Which of 13 crystals that contain scandium has a density of 5.7 g/cm³, within 0.1 g/cm³, is determined by calculating the density for one candidate at a time with MACE-MPA-0 in MACE 0.3.16.

The mean atomic mass is already known for each candidate and is listed below.

| candidate | structure | mean atomic mass (u) |
|---|---|---|
| LaScB2O6 | R-3 | 30.15 |
| ScTaPd2Sn2 | R3m | 112.69 |
| Sc2Al2GaInN6 | C2 | 34.37 |
| Sc2Zn2GaInO8 | Cm | 38.09 |
| ScBiO3 | cubic perovskite | 60.39 |
| Sc4GaN5 | I4/m | 31.96 |
| Ba2ScAl3O8 | P3 | 37.75 |
| LaScTaNbO8 | I-4 | 48.81 |
| NaScZr2O6 | P4/mmm | 34.64 |
| YSc3Ga3N7 | I4mm | 37.93 |
| ScTaO4 | Pnc2 | 48.32 |
| La2ScAl3O9 | P-3m1 | 36.51 |
| YSc2AlGaInN6 | C2 | 39.53 |

The choice is guided by earlier results for crystals that contain scandium, in which a higher mean atomic mass mostly came with a higher density. For ScTaO4, the first candidate, a density of 6.7 g/cm³ is obtained. As the last value lies above the target, Sc4GaN5, with a lower mean atomic mass of 31.96 u, follows. It yields 4.8 g/cm³. A straight-line estimate through the last two results gives a mean atomic mass of about 39.71 u. The nearest remaining candidate, YSc2AlGaInN6 at 39.53 u, yields 5.7 g/cm³. This crystal is therefore the one sought, and the search ends after three runs.